Our target is a mean nearest-neighbour distance of 2.6512 Å, within 0.0400 Å, among 12 crystals that contain silicon. The mean nearest-neighbour distance is calculated one crystal at a time with SevenNet-l3i5 in SevenNet.

The mean atomic mass is already known for every candidate, as listed below.

```json
[
  {"candidate": "Co4Si3Ge", "structure": "R3", "mean atomic mass (u)": 49.08},
  {"candidate": "Ta2VSi6", "structure": "Fmmm", "mean atomic mass (u)": 64.59},
  {"candidate": "SiC3", "structure": "P3m1", "mean atomic mass (u)": 16.03},
  {"candidate": "CoAuSi2", "structure": "Pmn2_1", "mean atomic mass (u)": 78.02},
  {"candidate": "SiGe2Sn", "structure": "Cm", "mean atomic mass (u)": 73.01},
  {"candidate": "ZnSiAs2", "structure": "Ama2", "mean atomic mass (u)": 60.83},
  {"candidate": "Sr6SiGeO2", "structure": "P4/mmm", "mean atomic mass (u)": 65.84},
  {"candidate": "SiCO4", "structure": "C222_1", "mean atomic mass (u)": 17.35},
  {"candidate": "MgZnSi2O6", "structure": "Cm", "mean atomic mass (u)": 24.18},
  {"candidate": "Ni2PtSi6", "structure": "P-3m1", "mean atomic mass (u)": 53.44},
  {"candidate": "NiIrSiGe", "structure": "Pmn2_1", "mean atomic mass (u)": 87.91},
  {"candidate": "Ni2PdPtIr4Si8", "structure": "Cm", "mean atomic mass (u)": 88.28}
]
```

We can use a trend from earlier results. For crystals that contain silicon, the mean nearest-neighbour distance is mostly larger where the mean atomic mass is higher.

The first candidate, Co4Si3Ge, comes out at 2.3356 Å.

The value is too low. Going to a higher mean atomic mass, the next candidate is Sr6SiGeO2 at 65.84 u, giving 2.7473 Å.

By a linear estimate, the target should sit at a mean atomic mass near 61.93 u. So we try ZnSiAs2, whose mean atomic mass of 60.83 u is closest, and obtain 2.3884 Å.

A linear estimate from the last two results points to a mean atomic mass of roughly 64.50 u. The closest remaining candidate is Ta2VSi6, at 64.59 u, which gives 2.6263 Å.

So this is the crystal we wanted, and the search ends here.